# Finding the biaxial strain in the (0001) plane that gives WSeS (P-6m2) a chosen mean nearest-neighbour distance

For WSeS (P-6m2), the question is which biaxial strain in the (0001) plane brings the mean nearest-neighbour distance to 2.4653 Å within 0.0008 Å. Calculations with GFN1-xTB in tblite were used to find out. Only a fixed set of settings was available for the calculations, namely 0, +0.8, +1.6 and +2.4 %, so the answer has to be one of these.

Starting at 0 % gives a value of 2.4606 Å. It is known that stretching a crystal usually moves its atoms apart. As the result up to this point was too low, this pointed towards +0.8 %, which gave 2.4658 Å. This is within the tolerance, so the search ended here. An interpolation between the runs suggests that exactly 2.4653 Å corresponds to about +0.723 %.